We calculate the density of 12 crystals of space group P3m1 one by one with MACE-MPA-0 in MACE until one lands within 0.100 g/cm³ of 5.861 g/cm³.

The following table gives the mean atomic mass of every candidate.

```
candidate	mean atomic mass (u)
FeCoPd	73.73
CdHgSbCl	117.55
Al5GaN6	24.06
NbSiN2	37.25
Si2Sn3Pb3	129.24
CdHgPCl	94.86
Al4In2Sb5N	80.03
CdHgAsCl	105.84
HfTiSn2O8	49.31
Ge11Sn	76.47
Ga2InAsN2	59.53
GaAuTe2	130.47
```

Among crystals of space group P3m1, those with a higher mean atomic mass mostly have a higher density, according to earlier results. We use this to choose the next candidate.

The first candidate is Al5GaN6, with a density of 3.682 g/cm³.

That is too low, so the next candidate has a higher mean atomic mass: FeCoPd, at 73.73 u. It gives 9.356 g/cm³.

A straight line through the last two results puts the target at a mean atomic mass of about 43.13 u. The closest remaining candidate is NbSiN2, at 37.25 u, and it gives 5.463 g/cm³.

From the last two results, a linear estimate gives a mean atomic mass of about 40.98 u. The closest candidate left is HfTiSn2O8 (49.31 u), which gives 2.844 g/cm³.

The value for HfTiSn2O8 goes the wrong way despite its mean atomic mass. The rule of thumb has limits, and the search carries on. To raise the value, we pick a crystal with a higher mean atomic mass, Ga2InAsN2 at 59.53 u. It gives 5.922 g/cm³.

This crystal meets the target of 5.861 g/cm³, so the search ends after five runs.